To find the biaxial strain in the (0001) plane that gives TiPS3 (R-3) a strain normal to the plane of 1.87 % (within 0.20 %), we ran a series of PBE+D3(BJ) calculations in VASP 6.6.1. For this question, the choice is limited to -2, -1, +1 and +2 %, since those are the only settings at which runs are possible.

A first calculation at +1 % returns -0.88 %.

At this point the result is too low. It is known that a crystal that is stretched in a plane usually gets thinner across it. Following that, the next run uses -2 %, and the value there is 1.75 %. That meets the target within the tolerance, which ends the search after two runs.